Sought here is the biaxial strain in its plane that gives Hf2Se3S (single layer) an ionisation energy of 6.14 eV within 0.02 eV. The values come from PBE in the unnamed plane-wave code. Runs are possible only at 0, +1.5, +3 and +6 %.

At 0 %, the first run gives 5.69 eV. Starting from an extreme setting gave a value that was too low. That leaves settings on one side only, and +3 % comes next, with a result of 5.94 eV. From the last two results, a straight line suggests roughly +5.4 %. The nearest choice is +6 %, which gives 6.14 eV. The target of 6.14 eV is met within the tolerance, and the search is complete after three runs.